We are looking for a crystal among 12 crystals of space group I-4 with a maximum zone-centre phonon frequency without LO shift of 911.20 cm⁻¹, give or take 20.00 cm⁻¹. Each candidate is calculated in turn with MACE-MPA-0 in MACE.

The table below lists the mean nearest-neighbour distance for each candidate, as found in earlier calculations.

```
candidate   mean nearest-neighbour distance (Å)
AgGeBO4                                   1.663
SrCaTiPbO6                                2.109
CdAgAuSiS4                                2.311
ScTaSi2O8                                 1.739
BiAsO4                                    1.814
Ga2CdO4                                   1.919
SrCaGaSbO6                                2.110
Ta5Nb5Si6                                 2.564
AgSnBO4                                   1.688
AgPbBO4                                   1.698
HfSi5N8                                   1.764
ScHf2TaO8                                 2.013
```

To choose among the candidates, we lean on earlier results for crystals of space group I-4. In those, a larger mean nearest-neighbour distance mostly came with a lower maximum zone-centre phonon frequency without LO shift.

The first candidate, SrCaTiPbO6, gives 714.49 cm⁻¹. To bring the value up, we choose a crystal with a smaller mean nearest-neighbour distance, namely ScTaSi2O8 (1.739 Å). The result is 843.40 cm⁻¹. Since that falls short, we go for a smaller mean nearest-neighbour distance. AgGeBO4, with a mean nearest-neighbour distance of 1.663 Å, gives 902.41 cm⁻¹. The result falls inside the tolerance, so this crystal is the one we were after.